### Maximum atomic spin moment among crystals that contain sulfur

Our aim was to find a candidate among 12 crystals that contain sulfur with a maximum atomic spin moment within 0.2 μB of 4.5 μB. The calculations were done one crystal at a time in VASP 6.6.1 with PBE+U.

From earlier calculations we already know the volume per atom for every candidate. These values are shown here:

| candidate | volume per atom (Å³) |
|---|---|
| NaCoS2O8 (Pnnm) | 13.2 |
| CoSO4F (C2/c) | 12.4 |
| Sr2VSO6 (P-1) | 11.8 |
| Ca4Ni6SO16 (Fmm2) | 15.0 |
| Fe2S2O9 (Fdd2) | 17.1 |
| KFeS2O8 (C2/m) | 14.6 |
| RbNiSO4 (P2_1) | 16.9 |
| V2SO6 (P4_2/mnm) | 10.2 |
| GdSClO4 (P2_1/c) | 15.2 |
| EuHfS3 (Pnma) | 23.1 |
| Mn2WSO7 (P2_1) | 15.4 |
| CoS2O5 (C2/c) | 13.4 |

Among crystals that contain sulfur, earlier results show that a larger maximum atomic spin moment is mostly found where the volume per atom is larger. This guided our choice.

We started with Sr2VSO6, which gives 1.9 μB. Since this is too low, the next candidate should have a larger volume per atom. We chose Mn2WSO7 (15.4 Å³) and got 4.6 μB. That is close enough, so this is the one.